## Picking one of the crystals that contain nitrogen by its Young's modulus

We search 13 crystals that contain nitrogen for a Young's modulus of 407 GPa, allowing 10 GPa either way. One candidate at a time, the Young's modulus is calculated with PET-OMat-S in UPET. Earlier calculations provide the volume per atom of every candidate, as listed here.

| candidate | volume per atom (Å³) |
|---|---|
| ZrHf3N2 (Amm2) | 15.69 |
| Hf3CN2 (Cmmm) | 11.96 |
| Zr2TiTaN4 (P4/mmm) | 11.21 |
| YScGa2N4 (Pm) | 13.95 |
| ZnCr3N (Pm-3m) | 11.31 |
| Zr3N2 (R3m) | 14.68 |
| Ti6CN5 (C2/m) | 9.72 |
| TiTaN (P3m1) | 12.96 |
| Zr2HfTiN4 (P2/m) | 11.44 |
| Sc4GaN5 (R3m) | 14.11 |
| AlGa3In2N6 (Pm) | 12.96 |
| YGaIn3N5 (R3m) | 15.73 |
| VCrN2 (Pmm2) | 8.29 |

Earlier results for crystals that contain nitrogen show that those with a larger volume per atom mostly have a lower Young's modulus. We use this to guide the choice among the candidates.

We begin with YScGa2N4, which gives 105 GPa. That is too low, so next we take a crystal with a smaller volume per atom: Ti6CN5, whose volume per atom is 9.72 Å³. It gives 414 GPa. This crystal matches the target of 407 GPa, so the search ends after two runs.